# Which of the point defects in crystals that contain oxygen meets the change in volume per atom target

Goal: find which of 12 point defects in crystals that contain oxygen has a change in volume per atom of −1.84 %, within 0.40 %. The change in volume per atom is calculated for one candidate at a time with PBEsol in GPAW.

The candidates, with distance to the site's neighbours as known from earlier calculations:

| candidate | crystal structure | defect | mean distance to neighbours (Å) |
|---|---|---|---|
| Al3NO3 | R-3m | Ge-doped, cell of 28 atoms | 2.2655 |
| Na14Mn2O9 | P-3 | P-doped, cell of 25 atoms | 2.6980 |
| Al2CO | P-6m2 | Ti-doped, cell of 32 atoms | 2.0591 |
| La2O3 | P-3m1 | P-doped, +1.5% biaxial strain in the (0001) plane, cell of 30 atoms | 2.9104 |
| Ba2PbO4 | I4/mmm | 25% Cl | 2.5902 |
| CuRhO2 | R-3m | Pb-doped, cell of 28 atoms | 2.3508 |
| Zn2CdO3 | P3m1 | In-doped, cell of 36 atoms | 2.0617 |
| W3MoO12 | Pmm2 | V-doped, cell of 32 atoms | 1.8226 |
| CdAs2O6 | P-31m | Si-doped, cell of 27 atoms | 1.7950 |
| TiSi2O6 | C222 | Ta-doped, cell of 36 atoms | 1.9016 |
| YNbO4 | P2/c | W-doped, cell of 24 atoms | 1.8968 |
| ZnSiH2O4 | Pm | Sb-doped, cell of 32 atoms | 2.1341 |

For point defects in crystals that contain oxygen, earlier calculations found a larger change in volume per atom mostly where the distance to the site's neighbours is larger. The next candidate is picked on that basis.

1. W-doped YNbO4 is calculated first and gives 0.13 %.
2. Since the value is too high, V-doped W3MoO12 is tried next for its smaller distance to the site's neighbours of 1.8226 Å. It gives −0.58 %.
3. That is too high, so the next candidate should have a smaller distance to the site's neighbours: Si-doped CdAs2O6, with 1.7950 Å, which gives −1.59 %.

That matches the target of −1.84 % within the tolerance. Search done after three runs.